# Search over share of Nb replaced by Ta for a target mean nearest-neighbour distance of Rb2KNb3O9 (P3m1)

Calculations with PBEsol in the unnamed code were used to find at which share of Nb replaced by Ta the mean nearest-neighbour distance of Rb2KNb3O9 (P3m1) came to 2.1033 Å, within 0.0030 Å. No runs were possible at settings other than 0, 33.3, 66.7 and 100 %.

The first run, at 33.3 %, gave 2.0861 Å. The value was below the target. With only one run the direction was unknown, so a second run followed at 66.7 %, giving 2.1052 Å. Since this lay within the tolerance, the search was complete.